### A screen of crystals of space group I4/mcm for a chosen mean nearest-neighbour distance

Among 12 crystals of space group I4/mcm, we look for one whose mean nearest-neighbour distance comes to 2.96 Å, with a tolerance of 0.03 Å. We compute the mean nearest-neighbour distance candidate by candidate, using PET-OMAD-S in UPET. The following table gives the mean atomic mass for each candidate, which is known before the search.

| candidate | mean atomic mass (u) |
|---|---|
| KInTe2 | 102 |
| ZnPbSe2 | 108 |
| PdPb2 | 174 |
| Ga5Pd | 76 |
| SrSnO3 | 51 |
| Nb5Ge3 | 85 |
| Sc2Fe | 49 |
| AlInTe2 | 99 |
| TlSe | 142 |
| GaPt3 | 164 |
| AlTlSe2 | 97 |
| PbTiO3 | 61 |

Earlier results show a trend for crystals of space group I4/mcm. When their mean atomic mass is higher, their mean nearest-neighbour distance is mostly larger as well, so I let this guide the choice. We begin the search with PbTiO3. Its mean nearest-neighbour distance comes out as 2.11 Å. With the result below the target, we turn to a higher mean atomic mass. The candidate PdPb2 has a mean atomic mass of 174 u and gives 2.94 Å. The result falls within the tolerance, so this is the crystal the search is after.